**Search among crystals that contain gallium for a given band gap**

Problem: which of 15 crystals that contain gallium has a band gap of 3.015 eV, within 0.090 eV? The band gap is calculated with LDA in FLEUR MaX-R8.1, one candidate at a time. The structures used here are those relaxed with PBE. For each candidate, the mean atomic mass is already available:

| candidate | mean atomic mass (u) |
|---|---|
| ZrGa3 (I4/mmm) | 75.10 |
| GaInO3 (R3c) | 46.51 |
| GaIn2Sb3 (I-4m2) | 110.77 |
| GaAlP2 (R3m) | 39.66 |
| Li2Mg4GaAg (P4/mmm) | 36.09 |
| GaIn2P3 (P3m1) | 65.38 |
| GaMo2 (P6_3/mmc) | 87.21 |
| GaBP2 (P-4m2) | 35.62 |
| Ga4Ni3Pt (R3) | 81.26 |
| Ga3AlN4 (Pmc2_1) | 36.52 |
| Al2Ga3In3N8 (Pm) | 44.98 |
| AlGa2InO6 (R3) | 37.72 |
| V2GaP (P6_3/mmc) | 50.65 |
| AlGaO3 (C2/m) | 28.94 |
| GaBSbAs (Pmm2) | 69.30 |

In earlier results for crystals that contain gallium, the mean atomic mass and the band gap mostly move in opposite directions: a higher mean atomic mass, a smaller band gap. This trend guides the search among the candidates.

The search begins with V2GaP, which gives 0.000 eV. To raise the result, AlGaO3 is taken next, with a lower mean atomic mass of 28.94 u. It gives 3.016 eV. This is the crystal that was looked for. The search took two runs.